Which of 9 crystals that contain magnesium has a band gap of 4.95 eV, within 0.10 eV? The band gap is calculated with GLLB-SC in GPAW for one candidate at a time. Structures: relaxed with HSE06 prior to these calculations.

For each candidate the mean atomic mass is known in advance:

```
candidate     structure  mean atomic mass (u)
MgSe        zinc blende                    52
MgCd2HgSe4        I-42m                    96
MgSe           wurtzite                    52
MgSnPbSe3          P3m1                    98
MgSiO3              R-3                    20
Mg2ZnCdTe4           Cm                    92
Mg4Te3S              Cm                    64
MgC2           P4_2/mnm                    16
Mg3BeTe4          P-43m                    74
```

For crystals that contain magnesium, earlier results indicate that band gaps mostly fall as mean atomic masses rise. Candidates are chosen accordingly.

Starting with MgSiO3, the calculation gives 10.02 eV. Too high. Next is Mg3BeTe4, with the higher mean atomic mass of 74 u, giving 4.23 eV. The last two results, joined by a straight line, place the target near a mean atomic mass of 67 u. Mg4Te3S, with 64 u, is closest of those left. Result: 3.90 eV. Mg4Te3S moves the value away from the target. The rule of thumb fails here, and mean atomic mass is not the only factor. The search continues. Since the result is too low, we move to MgSe (zinc blende), whose mean atomic mass of 52 u is lower. Its result is 4.99 eV. This crystal is the one sought. Search complete.